Screening crystals of space group I4_1/amd for a target elastic constant C33

The aim is to identify which of 15 crystals of space group I4_1/amd has an elastic constant C33 of 163.0 GPa, within 20.0 GPa. The elastic constant C33 is calculated for one candidate at a time, using PET-OMAD-S in UPET.

The following table gives the volume per atom of each candidate, taken from previous calculations.

```
candidate,volume per atom (Å³)
Sb2Se,27.86
Si,15.04
TiO2,11.29
YVSe4,26.90
LiInO2,10.95
WB,10.29
BaCu2O2,16.14
CaCrS4,23.57
HfO2,13.79
LuPO4,11.71
HfTiC2,11.15
LiAg,15.51
SnO2,13.72
ZrSiO4,10.90
Al2Mo,14.84
```

For crystals of space group I4_1/amd, previous results indicate that the elastic constant C33 is mostly lower where the volume per atom is larger. The next candidate is chosen on this basis.

WB is taken as the first candidate. The calculated elastic constant C33 is 508.4 GPa. Since the result exceeds the target, the next candidate should have a larger volume per atom. CaCrS4, at 23.57 Å³, is selected and yields 88.8 GPa. Since the result falls short of the target, the next candidate should have a smaller volume per atom. BaCu2O2, at 16.14 Å³, is selected and yields 168.5 GPa. This crystal is therefore the one sought, and the search ends after three runs.